Among 8 crystals of space group Pmmm, we seek one with a net spin moment per atom of 1.305 μB, allowing a deviation of 0.030 μB. Each candidate is calculated separately with revTPSS, using VASP 6.6.1. The crystal structures used here had already been relaxed with PBEsol before these calculations were run. The table below shows the density of states near the Fermi level of every candidate, as known from earlier calculations.

\begin{tabular}{lr}
\hline
candidate & DOS within 0.2 eV of the Fermi level (states/eV per atom) \\
\hline
MnFeCoNi & 1.23 \\
Co4PdPt3 & 0.94 \\
FeCoNiPd & 0.51 \\
Ni3Au & 1.26 \\
FeCoAuPd & 0.76 \\
Ni3Pd & 1.46 \\
FeCoNiPt & 0.55 \\
Co2PdPt & 0.95 \\
\hline
\end{tabular}

For crystals of space group Pmmm, earlier results show that the density of states near the Fermi level and the net spin moment per atom mostly move in opposite directions, with a higher density of states near the Fermi level usually meaning a smaller net spin moment per atom. This pattern guided which candidates were tried.

1. The search starts with FeCoNiPd, whose net spin moment per atom comes out at 1.411 μB.
2. Since the value lies above the target, the search moves to a higher density of states near the Fermi level and takes FeCoNiPt (0.55 states/eV per atom), which yields 1.415 μB.
3. The result for FeCoNiPt moved away from the target, against the rule of thumb, which shows that the density of states near the Fermi level is not all that matters. The search continues from here. To bring the value down, the search turns to FeCoAuPd, which has a higher density of states near the Fermi level of 0.76 states/eV per atom. Its result is 1.325 μB.

This crystal is therefore the one the search was looking for, found after three runs.